## Adjusting the share of In replaced by Ga to set the lattice parameter a of ScInN2 (C2)

The search concerned ScInN2 (C2): at which share of In replaced by Ga would its lattice parameter a be 5.62 Å, within 0.01 Å? It was carried out with PET-OMat-S+D3(BJ) in UPET 0.3.1. No settings other than 0, 33.3, 66.7 and 100 % could be used for the runs.

At 33.3 %, the first calculation yielded 5.54 Å.

The value was too low. Since one run alone did not indicate the direction, a second one followed at 0 %, giving 5.62 Å.

This lay within the tolerance of the target, and the search ended there after two runs.